### Adjusting biaxial strain in the (001) plane to reach a target volume per atom for Si5Sn (I-4m2)

At which biaxial strain in the (001) plane does the volume per atom of Si5Sn (I-4m2) come to 22.686 Å³ within 0.080 Å³? This was determined from a series of PET-MAD-S 1.6 calculations performed with UPET. Runs are available at -3, -1.5, 0, +1.5 and +3 % and at no other settings.

The first run, at 0 %, gives 22.329 Å³. Because stretching a crystal usually gives it more volume, a result that is too low points towards +3 %. The calculation at that setting gives 23.057 Å³. A linear estimate based on the last two points places the target near +1.5 %. We therefore ran at +1.5 %, the closest setting available, and obtained 22.699 Å³. This lies within the tolerance, and the search ends here.